The aim here is to find the biaxial strain in the (001) plane at which Al2PtIr (P4/mmm) has a maximum zone-centre phonon frequency without LO shift of 374.0 cm⁻¹, to within 0.5 cm⁻¹. The runs were done with PBE in VASP. Calculations are available only at the following settings: 0, +1, +2 and +3 %.

Starting from 0 %, the first result is 383.3 cm⁻¹. The first run sat at one end of the available settings and its value came out too high. That leaves only the settings on one side, so the next run uses +2 %, which gives 376.6 cm⁻¹.

From the last two runs, a linear estimate places the target at about +2.8 %. At +3 %, the closest available setting, the result is 373.8 cm⁻¹. That meets the target within the tolerance, which ends the search after three runs.